**The mean nearest-neighbour distance of crystals that contain sulfur and a search for a chosen value**

I tried to identify which of 11 crystals that contain sulfur has a mean nearest-neighbour distance matching 2.4782 Å within 0.0080 Å. For this I ran Stillinger-Weber calculations in LAMMPS, one candidate at a time.

The table below lists the mean atomic mass of each candidate, which was already known.

\begin{tabular}{lr}
\hline
candidate & mean atomic mass (u) \\
\hline
CdHg2TeSeS (Imm2) & 125.37 \\
Zn2CdHgS4 (P-42m) & 71.50 \\
Zn3Te2S (Cm) & 80.57 \\
Zn4Cd2Se3S3 (Cm) & 68.29 \\
Cd5Te3SeS (Pm) & 105.59 \\
Zn3Cd3Se5S (P3m1) & 80.02 \\
CdHgSeS (P3m1) & 106.01 \\
Zn2Cd4SeS5 (P3m1) & 68.31 \\
Cd6TeSeS4 (P3m1) & 84.11 \\
Hg4SeS3 (P-43m) & 122.19 \\
Zn8Cd2Te5Se4S (Pm) & 86.69 \\
\hline
\end{tabular}

I chose the next candidate based on earlier results for crystals that contain sulfur, where a higher mean atomic mass usually comes with a larger mean nearest-neighbour distance. I started with Cd6TeSeS4, which gave 2.5529 Å. To bring the result down, I went to Zn2Cd4SeS5, which has a lower mean atomic mass (68.31 u). Its result was 2.4447 Å. A linear estimate from the last two results pointed to a mean atomic mass of about 73.20 u. I picked Zn2CdHgS4, with 71.50 u, as the closest remaining crystal and obtained 2.4021 Å. With Zn2CdHgS4, the search moved away from the target instead of closer, so the mean atomic mass is not all that counts. I still went on with the search. To bring the result up, I went to Zn3Te2S, which has a higher mean atomic mass (80.57 u). Its result was 2.4750 Å. This crystal is the one I was looking for, so the search ended there.